This section records a search for the pressure that brings the band gap of SiO2 (rutile) to 5.898 eV, with a tolerance of 0.020 eV. All runs use LDA in CP2K 2026.2. Calculations are available only at the following settings: 0, 2, 4 and 8 GPa.

The search begins at 0 GPa, which gives 5.682 eV. The search proceeds to 2 GPa and obtains 5.786 eV. This follows from the first run, made at the edge of the range, having returned too low a value, which left only one side to explore. On a straight line through the two latest runs, the target falls at about 4.2 GPa. At 4 GPa, the nearest setting, the value is 5.888 eV. As this falls within the tolerance, the search is complete.